### Locating the biaxial strain in the (001) plane at which Ti5NbC2N2 (C2) reaches a set density

We search for the biaxial strain in the (001) plane that brings the density of Ti5NbC2N2 (C2) to 5.44 g/cm³, allowing 0.01 g/cm³, using PET-OMat-S in UPET 0.3.1. Only the settings -2, -1, 0, +1 and +2 % can be computed, and the search is restricted to them.

At 0 %, the first result is 5.38 g/cm³.

Setting -2 % is tried next and gives 5.52 g/cm³. The choice follows from the last result being too low, since stretching a crystal usually lowers its density.

Drawing a straight line through the last two points gives about -0.9 %. The nearest setting we can use, -1 %, yields 5.45 g/cm³.

With this, the target is met and the search is complete.